Among 14 crystals of space group Fmmm, we look for one whose transverse speed of sound is 2.47 km/s, give or take 0.09 km/s, using PBEsol in the unnamed code to calculate one candidate after another.

The following table lists the volume per atom of the candidates, known from earlier calculations.

```
candidate  volume per atom (Å³)
TaNbSi                     15.9
Nb3W2                      16.7
NbMoSi                     15.1
NbW2Si6                    13.7
Al2Ni3Pt3                  12.8
Nb2F                       15.5
HfMoSi                     15.9
Ti3TaMn4                   13.0
VW2Si6                     13.1
In3Ru2Pb                   21.3
Cs2AgAuO2                  26.2
Cr2Pd3Pt3                  14.2
TiMoSi                     14.5
HfTaSi                     16.8
```

A pattern from earlier results for crystals of space group Fmmm helps here: those whose volume per atom is larger mostly have a transverse speed of sound that is lower.

The search starts with NbMoSi, whose transverse speed of sound turns out to be 3.74 km/s. The value is above the target, so the next choice is In3Ru2Pb, with a larger volume per atom of 21.3 Å³, and it gives 2.36 km/s. Since the result is too low, the search turns to Nb3W2, whose volume per atom is smaller at 16.7 Å³. Its result is 2.48 km/s. Nb3W2 meets the target with 2.48 km/s, after three runs.